Finding the pressure at which YScInN3 (C2/m) reaches a set volume per atom

For YScInN3 (C2/m), the pressure is sought that brings the volume per atom to 12.386 Å³, within 0.050 Å³, using PET-MAD-S 1.6 calculations in UPET. No setting other than 0, 4, 8, 12 and 16 GPa can be run.

The first run, at 0 GPa, gives 12.928 Å³.

It is known that pressure lowers the volume per atom. The value so far is too high, so the search continues with 4 GPa, which yields 12.655 Å³.

A straight line through the two latest results meets the target near 7.9 GPa, so the next run uses 8 GPa and gives 12.404 Å³.

The result lies close enough to 12.386 Å³, within the tolerance, and the search is complete.

For reference, the full set of runs follows in chronological order.

| pressure (GPa) | volume per atom (Å³) |
|---|---|
| 0 | 12.928 |
| 4 | 12.655 |
| 8 | 12.404 |